Uniaxial stress of BN (zinc blende) as a function of strain along [110] under uniaxial stress

This search varies the strain along [110] under uniaxial stress for BN (zinc blende). The target is a uniaxial stress of -23.898 GPa, give or take 2.000 GPa. The calculations use TPSS in VASP 6.6.1. Calculations can be done for -2.4, -1.2, +1.2 and +2.4 % and for no other setting.

The first run, at +1.2 %, gives 10.224 GPa.

The current value is too high. The next setting follows from physics, because more stretching needs more tensile stress. We choose -2.4 %. It yields -22.921 GPa.

This result meets the target. The search stops after two runs.